Here the biaxial strain in the (0001) plane is varied until the calculated volume per atom of Ga5InN6 (P3m1) lies within 0.04 Å³ of 12.16 Å³. All runs use PET-OMat-S in UPET 0.3.1. Runs are possible only at the following settings: -1.5, 0, +1.5 and +3 %.

Starting at 0 %, the workflow obtains 12.44 Å³. It is known that stretching a crystal usually gives it more volume. With the value so far too high, the workflow continues on the side this indicates and calculates −1.5 %, which yields 12.15 Å³.

The value is close enough to the target, and the workflow ends the search at this point. The runs, when interpolated, put the setting for exactly 12.16 Å³ at roughly −1.45 %.